Which of the films with (11-20) faces that contain tellurium has the wanted electron affinity

This search covers 12 films with (11-20) faces that contain tellurium. The target electron affinity is 3.630 eV, with a tolerance of 0.040 eV. One candidate at a time is calculated with PBE, using Quantum ESPRESSO 7.5. Before these calculations, the structures were relaxed with another method. That method was PBEsol.

The table below gives the band gap for each candidate. These values come from earlier calculations.

| candidate | crystal structure | film | band gap (eV) |
|---|---|---|---|
| TlBiTeSe(11-20) | R3m | 8.7 Å | 0.88 |
| Pb2TeS(11-20) | R-3m | 4.4 Å | 1.52 |
| ZnHgTeSe(11-20) | P3m1 | 8.6 Å | 1.12 |
| Mg2TeSe(11-20) | – | 9 Å, Se at the surface | 2.70 |
| HgCdTe2(11-20) | R3m | 9.2 Å | 0.97 |
| CdHgTeS(11-20) | R3m | 8.7 Å | 0.94 |
| CdTe(11-20) | wurtzite | 9.2 Å | 1.72 |
| CaPbTe2(11-20) | – | 9 Å, Te at the surface | 1.44 |
| Al2TeC(11-20) | R3m | 7.3 Å | 0.81 |
| Cd2TeSe(11-20) | P3m1 | 13.3 Å | 1.17 |
| CaPbTeSe(11-20) | – | 9 Å, Se at the surface | 1.49 |
| Sn2TeSe(11-20) | R-3m | 8.7 Å | 0.56 |

We use a rule from earlier results for films with (11-20) faces that contain tellurium. In these crystals, the electron affinity mostly falls as the band gap rises. So a larger band gap points to a smaller electron affinity.

The search begins with Sn2TeSe(11-20), which gives 3.925 eV. The result is too high. The search moves to a larger band gap. The next candidate is CdHgTeS(11-20), at 0.94 eV. It yields 4.382 eV. The result for CdHgTeS(11-20) is further from the target than before. This runs against the rule of thumb. Other factors besides the band gap play a part. The search continues. Since the result is too high, the next candidate has a larger band gap. It is CdTe(11-20), whose band gap is 1.72 eV. The calculation gives 3.637 eV. This crystal meets the target within the tolerance. No further candidates are needed.